# A search among crystals of space group I-4 for a chosen band gap

Which of 9 crystals of space group I-4 has a band gap of 4.158 eV, within 0.200 eV? To find out, the band gap is calculated with HSE06 in VASP 6.6.1 for one candidate at a time. The atomic positions and cell shapes had already been relaxed with PBEsol before the present calculations. The mean atomic mass of each candidate is already known and is listed in the table below.

\begin{tabular}{lr}
\hline
candidate & mean atomic mass (u) \\
\hline
ZnAg2SnS4 & 66.0 \\
ZrHfSi2O8 & 37.8 \\
Si5SnN8 & 26.5 \\
AgMo2BiO8 & 53.1 \\
ZrHfSiGeO8 & 41.5 \\
LiAl2AgTe4 & 84.9 \\
LiAuRe2O8 & 58.7 \\
HfSi5N8 & 30.8 \\
Cr2AgBiO8 & 45.7 \\
\hline
\end{tabular}

To guide the choice, we rely on earlier results for crystals of space group I-4: in these, a higher mean atomic mass is mostly found together with a smaller band gap.

The search opens with ZrHfSi2O8, which gives 6.188 eV. We are above the target, so a crystal with a higher mean atomic mass comes next. For LiAuRe2O8, with 58.7 u, the value is 2.305 eV. If the value changed linearly with the mean atomic mass, the target would lie at about 48.7 u. Of the candidates still open, Cr2AgBiO8 (45.7 u) is the closest, and it gives 2.324 eV. We are below the target, so a crystal with a lower mean atomic mass comes next. For ZrHfSiGeO8, with 41.5 u, the value is 6.163 eV. Here the search stops with no hit. The rule behind the search, applied to the results gathered so far, calls for a mean atomic mass between 41.5 u and 45.7 u. No candidate left untried lies between these bounds. The best result obtained is still that of Cr2AgBiO8, which gave 2.324 eV.